Finding a match for a given minimum direct gap in crystals that contain lead

This memo tracks a search over 12 crystals that contain lead. Target minimum direct gap: 1.88 eV, within 0.09 eV. Runs use rSCAN in VASP, one crystal at a time. Before these calculations, the structures were relaxed with PBE.

The mean atomic mass of each candidate is already known:

| candidate | structure | mean atomic mass (u) |
|---|---|---|
| PbSe | rock salt | 143 |
| MgGe2PbN4 | Cm | 54 |
| Pb5Te4Se | C2/m | 163 |
| CsPbBr3 | cubic perovskite | 116 |
| BaTi2PbO6 | Amm2 | 54 |
| BaZr2PbO6 | Amm2 | 62 |
| Ba2ZrPbO6 | P4/mmm | 67 |
| Pb5Se4S | Immm | 138 |
| ZrTiPb2O6 | P4/mmm | 65 |
| Pb4Te2SeS | P2/m | 149 |
| Sr2ZrPbO6 | P4/mmm | 57 |
| MgPbSe2 | P3m1 | 97 |

Earlier results on crystals that contain lead are used here. In that group, the minimum direct gap is mostly smaller where the mean atomic mass is higher.

We start with PbSe. Result: 0.70 eV. Too low. We choose MgPbSe2, with a lower mean atomic mass of 97 u. It gives 1.87 eV. That matches the target of 1.88 eV. This is the crystal sought.